Among 12 crystals that contain selenium, we want one whose effective hole mass is 0.37 mₑ, within 0.02 mₑ. The effective hole mass is calculated for each candidate in turn, with r2SCAN in the unnamed plane-wave code. The crystal structures had been relaxed beforehand with PBEsol. From earlier calculations, the candidates have the following values of band gap:

| candidate | structure | band gap (eV) |
|---|---|---|
| Ag2As2TeSe2S3 | Cm | 0.4 |
| Ge2SnTe2Se | P1 | 0.4 |
| Zn10Te3SeS6 | P1 | 2.1 |
| Sb4SeS5 | P2_1/m | 1.3 |
| Ga2Se3 | P6_122 | 1.7 |
| ZnPb6Se7 | R-3m | 0.3 |
| MgMnSeS | R3m | 1.0 |
| Zn2CdHgTe2Se2 | Pc | 0.7 |
| MgPb6Se7 | R-3m | 0.5 |
| ZrHf3Se8 | Amm2 | 0.5 |
| Ag2As2Se3S3 | Cm | 0.5 |
| Zn2TeSe | P2 | 1.1 |

Within crystals that contain selenium, the effective hole mass is mostly larger when the band gap is larger, based on earlier results. We lean on that here.

For the first candidate, ZnPb6Se7, the effective hole mass is 0.12 mₑ.

That is too low, so we move to a crystal with a larger band gap: Zn2CdHgTe2Se2, at 0.7 eV. It gives 0.17 mₑ.

Too low. Next is Zn2TeSe, whose band gap is larger at 1.1 eV, and it gives 0.23 mₑ.

The straight line through the two most recent results hits the target at about 2.0 eV in band gap. Nearest remaining is Zn10Te3SeS6, at 2.1 eV, giving 0.38 mₑ.

The search is done, since this crystal is the match. Total: four runs.